Effective hole mass among crystals of four elements

Among 13 crystals of four elements, one is sought whose effective hole mass equals 1.9 mₑ, to within 0.1 mₑ. Candidates are calculated one after another with rSCAN, using VASP.

The table below lists the band gap of every candidate, taken from earlier calculations.

\begin{tabular}{lrr}
\hline
candidate & structure & band gap (eV) \\
\hline
CaSnB2O6 & R-3 & 4.732 \\
Y3Al2BN6 & P3m1 & 2.043 \\
Ta4Fe4Bi3Sb & P-43m & 1.106 \\
YSc2InN4 & Pmm2 & 1.152 \\
KSr2AsI2 & P-6m2 & 1.346 \\
HfTiPb2O6 & R3m & 2.881 \\
Al4SbAs2P & Pmm2 & 0.990 \\
BaZrGa2O6 & P4/mmm & 1.917 \\
Zr2GeSnO8 & Cmm2 & 3.128 \\
TaMnAlCo & F-43m & 0.414 \\
AlGa2InS6 & R3 & 1.391 \\
TaAlSn2O6 & P4/mmm & 1.489 \\
RbSr2AsI2 & P-6m2 & 1.148 \\
\hline
\end{tabular}

Among crystals of four elements, previous calculations indicate that a larger band gap generally accompanies a larger effective hole mass. The search is directed accordingly.

Starting with BaZrGa2O6, the calculated effective hole mass amounts to 1.2 mₑ.

The value lies below the target. The next candidate is therefore Zr2GeSnO8, with a larger band gap of 3.128 eV, and its calculation yields 1.9 mₑ.

The result matches the target of 1.9 mₑ, so this crystal is the one sought, found after two runs.